Of 14 crystals of two elements, which reaches an effective electron mass of 1.207 mₑ, within 0.030 mₑ? Calculations with r2SCAN in GPAW answer this, one candidate at a time.

Earlier calculations give the band gap for each candidate, as follows.

| candidate | band gap (eV) |
|---|---|
| ZrO2 (fluorite) | 3.911 |
| Cu2Se (Pn-3m) | 1.929 |
| BP (zinc blende) | 1.416 |
| AgBr (rock salt) | 1.254 |
| SrI2 (fluorite) | 3.603 |
| Li3Sb (P6_3/mmc) | 0.859 |
| PbS (rock salt) | 0.635 |
| InBr3 (R-3c) | 1.547 |
| SnO2 (Pccn) | 1.236 |
| CO2 (P6_222) | 7.063 |
| RbI (rock salt) | 4.453 |
| P2O5 (Fdd2) | 6.588 |
| CrSi2 (P6_422) | 0.569 |
| MgCl2 (rutile) | 5.570 |

The choice is guided by earlier results for crystals of two elements: a larger band gap usually comes with a larger effective electron mass.

1. The first candidate is RbI, with an effective electron mass of 0.348 mₑ.
2. The value falls short of the target, so the next candidate has a larger band gap. CO2, at 7.063 eV, gives 1.208 mₑ.

This meets the target within the tolerance, so the search ends here with this crystal.